Here is how I searched 11 crystals that contain arsenic for a band gap of 1.41 eV, within 0.03 eV. The runs used PBEsol in GPAW 26.7.0, one candidate at a time. The structures were relaxed first, with r2SCAN. These calculations used them as they were.

Each candidate's mean atomic mass was already available:

```
candidate          structure  mean atomic mass (u)
MgBe2As2               P-3m1                    38
Al2Ga2SbAs2P              C2                    62
LiMgAs          half-Heusler                    35
GaIn5As6                  Cm                    91
Al5Ga6InSb9As3            Cm                    83
Sc4Cu2AsPSe4            C222                    61
Sc3In2As3N8               Pm                    44
AlGa2InAs4              Amm2                    73
Ga3As2P                 Imm2                    65
Ga3SbAsP                Imm2                    73
In2CdSnAs2P2            Fmm2                    84
```

Earlier results help here. For crystals that contain arsenic, those with a higher mean atomic mass mostly show a smaller band gap. So the mean atomic mass guides the search. First up was In2CdSnAs2P2. The result was 0.00 eV. That falls short. A crystal with a lower mean atomic mass should help, so I ran LiMgAs, whose mean atomic mass is 35 u. It gave 1.42 eV. This one fits, so I stopped here.